Looking among crystals that contain arsenic for one with a given band gap

The question is which of 9 crystals that contain arsenic has a band gap of 0.140 eV, within 0.030 eV. The band gap is calculated for one candidate at a time with WC in GPAW 26.7.0. Before these calculations, all structures had been relaxed with PBE. The mean atomic mass is already known for every candidate and is listed below.

| candidate | mean atomic mass (u) |
|---|---|
| In4As2PN (Pm) | 81.8 |
| GaInBAs3 (P3m1) | 70.0 |
| GaAsO4 (P3_121) | 34.8 |
| Ga2InSbAs2 (P3m1) | 87.6 |
| SrNi2As2 (P4/nmm) | 71.0 |
| Al2Ga2SbAs3 (Cm) | 67.5 |
| As2TeS2 (I4_1md) | 68.3 |
| Al3SbAs2 (P3m1) | 58.8 |
| Ga2AsP (R3m) | 61.3 |

Among crystals that contain arsenic, earlier results indicate that a higher mean atomic mass usually goes with a smaller band gap. That trend is used to guide the search.

1. For the first candidate, SrNi2As2, the calculated band gap is 0.000 eV.
2. The result is too low, so a crystal whose mean atomic mass is lower comes next. That is As2TeS2 (68.3 u), which gives 0.145 eV.

The calculation for As2TeS2 gives 0.145 eV, which satisfies the target, and the search ends after two runs.